The objective is to find, among 11 crystals that contain boron, a crystal whose shear modulus is 121.77 GPa within 5.00 GPa. Each candidate is calculated separately with PET-OMat-S in UPET. For each candidate, the formation energy is already known from previous calculations and is listed below.

| candidate | formation energy (eV/atom) |
|---|---|
| CoPd3B4 (Pm) | -0.052 |
| Sc3CoBC3 (Cm) | -0.485 |
| B7Sb2As2P3 (R3m) | 0.040 |
| BP (wurtzite) | -0.409 |
| B4P3N (P-43m) | -0.288 |
| InB4Sb5 (Cm) | 0.415 |
| BaPt2B2 (I4/mmm) | -0.336 |
| In2B3Sb3As2 (Cm) | 0.227 |
| Fe6NiPtB8 (C2) | -0.268 |
| InBAs2 (P-4m2) | 0.188 |
| B5As2N3 (Imm2) | -0.212 |

Earlier results for crystals that contain boron show that those with a higher formation energy mostly have a lower shear modulus. This guides the choice of the next candidate.

The first candidate is B4P3N, whose shear modulus comes out as 176.47 GPa. The result lies above the target, so B7Sb2As2P3 is taken next because of its higher formation energy of 0.040 eV/atom. It gives 109.14 GPa. A linear estimate from the last two results places the target near a formation energy of -0.022 eV/atom. The closest remaining candidate is CoPd3B4, at -0.052 eV/atom. Its result is 56.52 GPa. The result for CoPd3B4 moved away from the target, contrary to the rule of thumb. This indicates that the formation energy is not the sole factor. The search continues. To raise the result, the next crystal has a lower formation energy: Fe6NiPtB8, at -0.268 eV/atom. Its calculation gives 119.23 GPa. The crystal sought has thus been found after four runs.